# Worked example: which of the films with (110) faces has the wanted electron affinity

Problem: which of 12 films with (110) faces has an electron affinity of 1.56 eV, within 0.10 eV? We calculate the electron affinity one candidate at a time, with r2SCAN in GPAW. We already know the band gap for every candidate from earlier calculations. They are collected in the following table.

```json
[
  {"candidate": "InN(110)", "crystal structure": "zinc blende", "film": "16.1 Å", "band gap (eV)": 0.38},
  {"candidate": "GeO2(110)", "crystal structure": "I-42d", "film": "9.0 Å", "band gap (eV)": 2.93},
  {"candidate": "Li2Se(110)", "crystal structure": "antifluorite", "film": "12.8 Å", "band gap (eV)": 3.71},
  {"candidate": "NaBr(110)", "crystal structure": "rock salt", "film": "8.4 Å", "band gap (eV)": 4.46},
  {"candidate": "SnC(110)", "crystal structure": "zinc blende", "film": "10.8 Å, H-capped", "band gap (eV)": 1.93},
  {"candidate": "Li2S(110)", "crystal structure": "antifluorite", "film": "16.1 Å", "band gap (eV)": 4.01},
  {"candidate": "NaI(110)", "crystal structure": "rock salt", "film": "9.1 Å", "band gap (eV)": 3.99},
  {"candidate": "Rb2SiF6(110)", "crystal structure": "Fm-3m", "film": "9.1 Å", "band gap (eV)": 7.61},
  {"candidate": "RbBr(110)", "crystal structure": "rock salt", "film": "14.9 Å", "band gap (eV)": 4.44},
  {"candidate": "YAsO4(110)", "crystal structure": "I4_1/amd", "film": "10.0 Å", "band gap (eV)": 4.33},
  {"candidate": "SiGe(110)", "crystal structure": "Imm2", "film": "10.3 Å, H-capped", "band gap (eV)": 1.00},
  {"candidate": "Al3SbAs2(110)", "crystal structure": "–", "film": "12 Å, Sb at the surface", "band gap (eV)": 0.73}
]
```

Among films with (110) faces, a larger band gap mostly goes with a smaller electron affinity. This is known from earlier results. It helps us choose the next candidate. We start with Al3SbAs2(110). The calculation gives 4.23 eV. The last result lies above the target. We pick RbBr(110), since its band gap of 4.44 eV is larger. Its result is 1.26 eV. The linear estimate gives a band gap of 4.07 eV. The best match left is Li2S(110), at 4.01 eV. The calculation gives 1.63 eV. The tolerance is met. We have found the crystal after three runs.